Finding the pressure at which PbTiO3 (P4mm) reaches a target band gap

Finding the pressure at which the band gap of PbTiO3 (P4mm) is 1.654 eV, within 0.010 eV, took several PBEsol calculations in VASP, which I describe below. Runs are possible only at 0, 5, 10 and 20 GPa, so that is the set of settings to choose from.

My starting point was 20 GPa, and the result there was 1.397 eV. Because the run at the end of the range already gave too low a value, the remaining candidates all lay on one side of it. Of those, 10 GPa was next, and it gave 1.495 eV. This was in the right direction but still short, so I continued to 5 GPa and got 1.552 eV. The last two runs, joined by a straight line, point to about -3.9 GPa. I ran the nearest setting available, 0 GPa, which came out at 1.649 eV. Since this lies within the tolerance, the search was complete after four runs.